Matching a wanted ionisation energy within single layers

Which of 14 single layers has an ionisation energy of 6.96 eV, within 0.10 eV? The ionisation energy is calculated for one candidate at a time with HSEsol in VASP 6.6.1. The calculations start from structures that were relaxed earlier with PBE+D3(BJ).

Previous calculations have determined the band gap of each candidate. These values are collected in the table below.

```
candidate,band gap (eV)
NaBiCl4,3.69
PtS2,2.69
Sb2Te3,1.22
Al2SeS,2.77
GaS,3.29
TaReS4,1.90
ZrSe2,1.01
CdHgCl4,3.96
GaTe,2.17
CdF2,5.84
Sb2Te2O,1.39
SnSe2,1.39
TiS3,1.10
GaSe,2.88
```

The choice of candidates is guided by earlier results for single layers: there, a larger band gap mostly comes with a higher ionisation energy.

The search begins with Al2SeS, which gives 6.65 eV. To bring the value up, the next candidate should have a larger band gap. The choice is GaSe, at 2.88 eV, which gives 6.41 eV. The calculation for GaSe did not follow the rule of thumb and moved away from the target. This means the band gap does not account for everything, and further candidates are tried. To bring the value up, the next candidate should have a larger band gap. The choice is GaS, at 3.29 eV, which gives 6.91 eV. The search is complete after three runs, because this crystal matches the target within the tolerance.